The task is to find, among 14 crystals that contain tantalum, one whose transverse speed of sound is 2.8 km/s to within 0.1 km/s. Each candidate is calculated separately with HSE06 in the unnamed plane-wave code. We begin from earlier calculations, which give the following volume per atom for the candidates.

```
candidate    structure  volume per atom (Å³)
LuTaN2        P6_3/mmc                 11.53
TaV2       cubic Laves                 14.75
Ta6RhIr           Pm-3                 16.91
Ta3NbB4          Pm-3m                 12.01
TaNbN           P4/nmm                 12.96
TaGe         rock salt                 17.75
TaAlCu2         P4/mmm                 13.99
TaW2Mo3         P4/mmm                 15.91
TaMoN2            Pmma                 10.15
Ta3MoN4          P-6m2                 10.47
KBaTa2O6         Fm-3m                 13.14
TaPd              R-3m                 16.34
TaV2N3             R32                  9.17
HfTaAl4          F-43m                 16.34
```

For crystals that contain tantalum, earlier results show that volume per atom and transverse speed of sound mostly move in opposite directions: a larger volume per atom usually means a lower transverse speed of sound. The choice follows from this. For the first candidate, TaV2N3, the calculation gives 5.3 km/s. This is too high, so the next candidate should have a larger volume per atom: TaW2Mo3, with 15.91 Å³. It gives 3.1 km/s. From a straight line through the two latest results, we expect the target near a volume per atom of 16.83 Å³. The nearest remaining candidate is Ta6RhIr, with 16.91 Å³, which gives 2.8 km/s. This is the crystal we were looking for, so the search ends here.